Using PBE in GPAW 26.7.0, we look for the biaxial strain in the (001) plane that brings the band gap of In5S5Cl (P2_1/m) to 1.12 eV, within 0.01 eV. The set of allowed settings is limited to 0, +0.75, +1.5 and +2.25 %.

The first run, at +0.75 %, gives 1.19 eV. We are above the target, but one run cannot tell us the direction. A second run at 0 % gives 1.22 eV. A straight line through the last two runs reaches the target at about +2.50 %. The nearest available setting is +2.25 %, which gives 1.12 eV. That is close enough to 1.12 eV, and no further runs are needed.